On finding a specified minimum direct gap among crystals that contain sulfur

One of 15 crystals that contain sulfur is to be identified whose minimum direct gap comes to 1.99 eV, within 0.20 eV. The candidates are calculated in turn with HSE03 in VASP. The geometries on which these values rest were obtained by relaxation with r2SCAN+D3(BJ).

The following table lists the candidates together with the mean atomic mass of each, already known.

```
candidate          mean atomic mass (u)
WMo3S8 (Imm2)                      60.7
BeS (NiAs type)                    20.5
Bi4Te3S3 (R3m)                    131.5
W4TeSe4S3 (P3m1)                  106.3
BeS (wurtzite)                     20.5
Mo4TeSe4S3 (P3m1)                  77.0
WSnSeS3 (P3m1)                     79.6
HfTiS4 (P2/m)                      59.1
W2TeS3 (Pmc2_1)                    98.6
BeS (zinc blende)                  20.5
BeS (P-3m1)                        20.5
NbGaSe2S2 (Pm)                     64.1
Cu2WS4 (I-42m)                     62.7
Ga4SeS3 (Cm)                       56.8
TiSn2Se2S4 (P3m1)                  63.5
```

Earlier results for crystals that contain sulfur show that those with a higher mean atomic mass mostly have a smaller minimum direct gap. This guides the choice of the next candidate. For BeS (NiAs type), the first candidate, the calculation gives 4.26 eV. Too high a result calls for a higher mean atomic mass. The candidate HfTiS4, at 59.1 u, gives 1.05 eV. By a linear estimate, the target corresponds to a mean atomic mass of about 47.8 u. The candidate nearest to this, Ga4SeS3 at 56.8 u, yields 2.13 eV. This crystal is therefore the one sought, and the search ends.